Sequential PBEsol calculations in VASP are used to identify, among 14 crystals that contain tantalum, a crystal with a density of states near the Fermi level of 1.515 states/eV per atom within 0.030 states/eV per atom. Previously calculated mean nearest-neighbour distances for all candidates are as follows.

\begin{tabular}{lrr}
\hline
candidate & structure & mean nearest-neighbour distance (Å) \\
\hline
TaAl2CoNi2 & Amm2 & 2.485 \\
TaVMo2P4 & Pmm2 & 2.427 \\
HfTaSi4 & Amm2 & 2.538 \\
TiTaNb2Ru4 & Amm2 & 2.655 \\
TaMoSi & Fmmm & 2.552 \\
HfTa2SiC4 & P3m1 & 2.000 \\
TaInNi2 & Heusler & 2.641 \\
TaGaAs & C2 & 2.609 \\
Ti2TaNbN4 & R3m & 2.132 \\
TaNbWC3 & P3m1 & 2.195 \\
Sr2HfTaO6 & C2/m & 2.130 \\
HfTa & P-3m1 & 2.993 \\
HfTaN2 & P-3m1 & 2.237 \\
TaWMoAs3 & R3 & 2.556 \\
\hline
\end{tabular}

For crystals that contain tantalum, a higher density of states near the Fermi level is mostly found together with a larger mean nearest-neighbour distance, according to earlier results. Candidates are chosen accordingly.

1. For HfTa2SiC4, the first candidate, the calculated density of states near the Fermi level is 0.202 states/eV per atom.
2. The last value lies below the target. Moving to a larger mean nearest-neighbour distance, HfTa (2.993 Å) is calculated, and 1.495 states/eV per atom is obtained.

With this result, the crystal matching the target of 1.515 states/eV per atom is found.